# PtS (P4_2/mmc): the pressure for a given minimum direct gap

Wanted is the pressure at which the minimum direct gap of PtS (P4_2/mmc) comes to 0.340 eV, give or take 0.006 eV. The answer comes from calculations with PBEsol in CP2K. Results can be obtained at 0, 2.5, 5, 7.5 and 10 GPa only.

The search starts at 0 GPa. The result is 0.225 eV. The first run used an end setting. Its result is too low. So the remaining candidates all lie on one side. The run at 2.5 GPa comes next. It yields 0.264 eV. A straight line through the last two runs reaches the target near 7.4 GPa. The nearest available setting is 7.5 GPa, which gives 0.320 eV. The linear estimate from the last two runs is about 9.3 GPa. The next run uses the nearest available setting, 10 GPa, and gives 0.339 eV. The result is close enough to the target. No further runs are needed.